This section searches 12 crystals that contain tin for one with a minimum direct gap of 3.5 eV to within 0.1 eV, calculating the minimum direct gap of each candidate in turn with PBE+D3(BJ) in CP2K.

For each candidate, the mean nearest-neighbour distance from earlier calculations is as follows.

| candidate | mean nearest-neighbour distance (Å) |
|---|---|
| Si2Ge3SnN8 (Pm) | 1.8092 |
| Si3GeSn2 (Imm2) | 2.4764 |
| Mg2SnSe3 (Immm) | 2.7574 |
| CdSnO2 (I4mm) | 2.2075 |
| BaSn2PbO6 (Pmm2) | 2.1994 |
| LiSnNO (Pca2_1) | 1.9898 |
| SnSiO4 (I-4) | 1.6945 |
| Mg2SnS3 (Immm) | 2.6213 |
| SrSnO3 (P6_3/mmc) | 2.2645 |
| Si4SnC5 (P3m1) | 1.8982 |
| SrSnNCl (R3m) | 2.6241 |
| Sn2SeS3 (Cm) | 2.6304 |

The selection uses a trend seen in earlier results for crystals that contain tin: a larger mean nearest-neighbour distance mostly comes with a smaller minimum direct gap.

The first candidate is Mg2SnSe3. Its minimum direct gap comes out as 1.1 eV.

Below target, so the next choice is SnSiO4, with a smaller mean nearest-neighbour distance of 1.6945 Å. It yields 3.5 eV.

This is within the tolerance of the target, so this crystal is the one sought.